There are 11 crystals that contain silicon to choose from, and the one wanted has a Young's modulus of 223.5 GPa, to within 10.0 GPa. Its Young's modulus is found by calculations with PET-MAD-S 1.6 in UPET 0.3.1, done for one candidate after another. The volume per atom of each candidate is already known from earlier calculations and is listed in the table below.

| candidate | volume per atom (Å³) |
|---|---|
| Ba2Si3Ge (Imm2) | 26.4 |
| Si5Pb3 (P3m1) | 26.8 |
| Si12GeC3 (R3) | 14.7 |
| WMoSiB (P3m1) | 13.0 |
| Nb3WSi2 (C2) | 15.8 |
| Si4GeSnC2 (Pm) | 16.2 |
| Ca2Si3B (R32) | 18.3 |
| NiSi2 (fluorite) | 12.9 |
| GaSi11 (Cm) | 15.5 |
| Ti2TaNbSi8 (Cm) | 14.3 |
| Si3PbC4 (Pmm2) | 12.1 |

Earlier results for crystals that contain silicon show that those with a larger volume per atom mostly have a lower value of the Young's modulus. This was used to guide the choice of candidates. The first calculation is for Ba2Si3Ge and gives 60.1 GPa. The result lies below the target, so Ca2Si3B is tried next, as its volume per atom is smaller (18.3 Å³). It gives 97.0 GPa. This is too low, so the next candidate has a smaller volume per atom: NiSi2, with 12.9 Å³. It gives 219.5 GPa. The result is within the tolerance, which means this crystal is the answer, found after three runs.